### Choosing the pressure for a wanted volume per atom of Ti2SiGe (Pmmm)

Target: a volume per atom of 13.826 Å³ for Ti2SiGe (Pmmm), within 0.080 Å³. The pressure is varied in PBEsol runs with Quantum ESPRESSO. Settings are limited to 0, 5, 10 and 20 GPa.

The first run, at 0 GPa, gives 14.845 Å³.

The current result is too high. This points to 5 GPa, because pressure lowers the volume per atom, and the run at 5 GPa gives 14.320 Å³.

The linear estimate from the last two runs is about 9.7 GPa, so the next run is at 10 GPa, the nearest setting: 13.875 Å³.

The target, 13.826 Å³, is reached within tolerance, so the search ends here after three runs.